This example shows how to search 11 crystals of three elements for a volume per atom of 23.8 Å³, to within 0.6 Å³, by calculating the volume per atom of one candidate at a time with PBE in the unnamed plane-wave code. We can make use of the mean atomic mass, which is known for every candidate and given in this table.

| candidate | mean atomic mass (u) |
|---|---|
| BeCdS3 (R-3c) | 43.5 |
| ScBS3 (cubic perovskite) | 30.4 |
| V3NiMo (Pm-3m) | 61.5 |
| TlPbCl3 (cubic perovskite) | 103.6 |
| ScAlN2 (I4_1/amd) | 25.0 |
| HfW3Si (Cmmm) | 151.6 |
| ScAl3N4 (P-43m) | 22.7 |
| Ti2SeS (Pmn2_1) | 51.7 |
| CaPtH2 (P6/mmm) | 59.3 |
| Hf3Si2F (P6/mmm) | 101.8 |
| BeCdF4 (P4/mmm) | 32.9 |

A helpful pattern from earlier results on crystals of three elements is that a higher mean atomic mass usually comes with a larger volume per atom. We follow it when choosing.

First, BeCdS3: the calculation gives 17.0 Å³. Since the value is too low, we look for a higher mean atomic mass. V3NiMo has 61.5 u, and its result is 17.7 Å³. That falls short of the target, so we choose a candidate with a higher mean atomic mass, namely Hf3Si2F at 101.8 u. The calculation gives 26.5 Å³. Here the search finishes, and it has not turned up the crystal we wanted. Based on our results and on the rule used to choose candidates, a mean atomic mass between 61.5 u and 101.8 u would be expected, but none of the candidates still untried has one. Of everything we computed, Hf3Si2F's value of 26.5 Å³ was the closest.